# Dependence of the band gap of ZnBeO2 (P3m1) on thickness of a film with (11-20) faces

At which thickness of a film with (11-20) faces does ZnBeO2 (P3m1) attain a band gap of 2.570 eV, to within 0.010 eV? This was determined from PBE calculations performed with Quantum ESPRESSO. Calculations are available only at the following settings: 4.5, 5.9, 7.4 and 8.9 Å.

The first setting, 8.9 Å, gives a value of 2.410 eV. The first run used the extreme setting and returned a value that was too low. This left settings on a single side of it, of which 7.4 Å was tried next. The result was 2.469 eV. The previous change moved the value toward the target without reaching it. Proceeding further, to 4.5 Å, yields 2.646 eV. The runs at 4.5 Å and 7.4 Å enclose the target, and the next run, at 5.9 Å, gives 2.571 eV. The tolerance is thus satisfied, and the search terminates after four runs.